To find a crystal with a maximum zone-centre phonon frequency without LO shift of 557.39 cm⁻¹ within 20.00 cm⁻¹ among 12 crystals that contain aluminium, candidates are calculated one after another with PET-MAD-S 1.6 in UPET.

Values of the mean nearest-neighbour distance, known from earlier calculations, are given for each candidate in the table below.

| candidate | structure | mean nearest-neighbour distance (Å) |
|---|---|---|
| Al3GaIn2N6 | Cm | 1.940 |
| Al2CuPt | P3m1 | 2.514 |
| Al3In4P7 | R3m | 2.439 |
| Li2AlGaTe4 | I-4 | 2.661 |
| ScAl2GaN4 | P-42m | 1.939 |
| LiAlPCl | P6_3mc | 2.322 |
| Y3Sc2AlN6 | Cm | 2.224 |
| Al3InN4 | P-43m | 1.939 |
| Al2GaF9 | P-3m1 | 1.807 |
| AlIn2B5N8 | P3m1 | 1.641 |
| AlRh7 | Fm-3m | 2.681 |
| AlIn4As3P2 | I-4m2 | 2.544 |

The choice is guided by earlier results for crystals that contain aluminium: in these, a larger mean nearest-neighbour distance mostly comes with a lower maximum zone-centre phonon frequency without LO shift.

The first candidate is Al2GaF9, with a maximum zone-centre phonon frequency without LO shift of 763.92 cm⁻¹. With the result above the target, the search moves to a larger mean nearest-neighbour distance and takes Y3Sc2AlN6 (2.224 Å), which gives 649.99 cm⁻¹. A linear estimate from the last two results places the target near a mean nearest-neighbour distance of 2.563 Å. The closest remaining candidate is AlIn4As3P2 (2.544 Å), which yields 363.25 cm⁻¹. The last two results, taken along a straight line, suggest a mean nearest-neighbour distance of roughly 2.327 Å. Among the candidates left, LiAlPCl with 2.322 Å is the closest match and gives 556.80 cm⁻¹. With this result the crystal sought is found, and no further candidates are examined.